This entry follows a search through 9 crystals that contain titanium for a minimum direct gap of 2.071 eV, within 0.060 eV. Each candidate is calculated in turn with RPBE, using GPAW 26.7.0. These calculations start from structures that were relaxed with PBE beforehand. We already have the mean atomic mass for all candidates, as shown here:

```
candidate	structure	mean atomic mass (u)
TiSi2SnO8	P3	29
Ca2TiSnO6	P4/mmm	34
MgTi2O5	Cmcm	25
ZrTi3O8	P3m1	30
Sr2TiSnO6	P4/m	44
HfTiNi2Sn2	Pmn2_1	97
TiSi2O6	C222	22
Ba2ZrTiO6	P4mm	51
Ca2ZrTiO6	P4/mmm	32
```

Among crystals that contain titanium, a higher mean atomic mass has mostly gone with a smaller minimum direct gap in earlier results, and the search uses that as a guide. First up is Ca2TiSnO6. Its minimum direct gap comes out at 3.082 eV. Since that is too high, we pick Sr2TiSnO6, whose mean atomic mass is higher at 44 u. Its result is 3.027 eV. The result is above the target, so the next candidate should have a higher mean atomic mass. Ba2ZrTiO6, with 51 u, comes out at 2.071 eV. This is the crystal the search was after, found after three runs.